The aim is to find, among 14 crystals of three elements, one with an elastic constant C44 of 64.99 GPa (tolerance 2.00 GPa). Candidates are calculated one by one using SevenNet-0+D3(BJ) in SevenNet 0.13.0.

Earlier calculations give the following values of volume per atom for the candidates:

```
candidate     structure  volume per atom (Å³)
MgCdSe2             R3m                  27.3
CrMoS4            P-6m2                  16.3
Al2SeS            P-6m2                  22.8
Sc2I3Br3             R3                  34.4
Si6GeC7             R3m                  10.5
MgCdTe2             R3m                  33.8
TiNiGe     half-Heusler                  14.8
ZrHf3Se8          P-42m                  22.9
In2TeSe           P-3m1                  32.6
Ca2HN             P-3m1                  15.9
GaInSe2           P-6m2                  27.3
MoTeSe            P-6m2                  22.2
Ga3InSe4           P3m1                  26.0
LuScO3             R-3c                  13.1
```

Earlier work on crystals of three elements suggests that their volumes per atom and elastic constants C44 mostly move in opposite directions, a larger volume per atom going with a lower elastic constant C44. That guided the selection here.

The search begins with Al2SeS, whose elastic constant C44 comes out at 5.44 GPa. Too low. Moving to a smaller volume per atom, the search takes Si6GeC7, at 10.5 Å³, which returns 105.12 GPa. Taking the last two results as points on a straight line places the target at a volume per atom near 15.5 Å³. With 15.9 Å³, Ca2HN is the nearest remaining candidate. It gives 19.71 GPa. Draw a straight line through the last two results. It reaches the target near a volume per atom of 13.0 Å³. The closest remaining candidate is LuScO3 (13.1 Å³), and it gives 49.38 GPa. The search was closed at this point. Its rule, together with the values found so far, narrows the volume per atom of the crystal sought to between 10.5 Å³ and 13.1 Å³. None of the candidates still untried lies within that range, and the closest result remains LuScO3's, at 49.38 GPa.